Here is our question. Which of 10 crystals that contain lead has a formation energy of -1.8735 eV/atom, within 0.0500 eV/atom? We calculate the formation energy for one candidate at a time, using r2SCAN in VASP.

Here is a table of the mean nearest-neighbour distance for all candidates. The values come from earlier calculations.

| candidate | mean nearest-neighbour distance (Å) |
|---|---|
| SrPb (Cmcm) | 3.2910 |
| BaSr2Pb3O9 (P4/mmm) | 2.2971 |
| ScPb2BiO6 (Amm2) | 2.1284 |
| NbSnPb2O6 (P4/mmm) | 2.1930 |
| ZnCdPbSe3 (P3m1) | 2.6189 |
| TiNbPb2O6 (Pmm2) | 2.0981 |
| Pb6Te3Se2S (Cm) | 3.0899 |
| Li2GePbS4 (P-42_1m) | 2.4184 |
| NaLaPb2O6 (P4/mmm) | 2.2741 |
| Si3Pb2 (C2/m) | 2.4855 |

Earlier work on crystals that contain lead gives us a hint. If the mean nearest-neighbour distance is larger, the formation energy is mostly higher as well. We follow this hint when choosing.

We start with Si3Pb2. The calculation gives 0.3012 eV/atom. The target is lower than this. We move to a crystal with a smaller mean nearest-neighbour distance. That is TiNbPb2O6, at 2.0981 Å. The result is -2.4162 eV/atom. A linear estimate from the last two results places the target near a mean nearest-neighbour distance of 2.1755 Å. The closest remaining candidate is NbSnPb2O6, at 2.1930 Å, giving -1.8806 eV/atom. This is the crystal we were looking for. The search stops here.